Which pressure gives RbTe2Se6 (R-3m) a lattice parameter a of 9.1840 Å, within 0.0200 Å? Runs with r2SCAN in the unnamed plane-wave code settle it. The available settings are 0, 1, 2 and 3 GPa, and no others.

A first calculation at 2 GPa yields 9.2723 Å. The current result is too high. Because pressure usually shortens the lattice parameters, the step goes to 3 GPa. It gives 9.1719 Å. That meets the target 9.1840 Å within the tolerance. Search complete after two runs. Interpolation between runs puts the exact value of 9.1840 Å at about 2.88 GPa.